## Finding the biaxial strain in the (001) plane at which HfTi3N4 (P4/mmm) reaches a target density

At which biaxial strain in the (001) plane does the density of HfTi3N4 (P4/mmm) reach 7.61 g/cm³, within 0.01 g/cm³? Calculations with PBE in VASP 6.6.1 answer this. Runs can only be done at -1, -0.5, 0, +0.5 and +1 %. Nothing in between is available.

Starting at 0 %, the calculation returns 7.67 g/cm³. The value so far is too high. Since stretching a crystal usually lowers its density, the next run moves to +1 %, which gives 7.55 g/cm³. A straight line through the two latest runs crosses the target at about +0.50 %. The run at +0.5 %, nearest to this, gives 7.61 g/cm³. This lies within the tolerance, and the search ends.